# Tuning the effective hole mass of Al3BAs4 (Amm2) through the biaxial strain in the (100) plane

To find the biaxial strain in the (100) plane at which Al3BAs4 (Amm2) has an effective hole mass of 0.205 mₑ, within 0.006 mₑ, a series of GLLB-SC calculations was run in GPAW 26.7.0. Structural relaxation was carried out in advance with PBEsol, and the values were calculated for those structures. Only the settings -1.5, 0, +1.5 and +3 % were available for the runs.

At 0 %, the first calculation gives a value of 0.222 mₑ. This is too high, and a single run does not show which direction to go, so a second run is made at +3 %. It gives 0.186 mₑ. A linear estimate from the last two results places the target near +1.4 %, so the next run is at +1.5 %, the closest available setting. It yields 0.208 mₑ. That value is close enough to the target of 0.205 mₑ, and no further runs are needed.